## Which biaxial strain in the (001) plane gives W18O49 (P2/m) the density I want

This page records a search for the biaxial strain in the (001) plane that brings the density of W18O49 (P2/m) to 7.78 g/cm³ (tolerance 0.01 g/cm³), using r2SCAN in the unnamed code. I have -0.75, 0, +0.75 and +1.5 % to choose from when setting up runs, and nothing in between.

I started at 0 %, which gives 7.71 g/cm³.

The result so far is too low. Since stretching a crystal usually lowers its density, I moved to -0.75 %, which gives 7.78 g/cm³.

That is close enough to 7.78 g/cm³, so I ended the search here.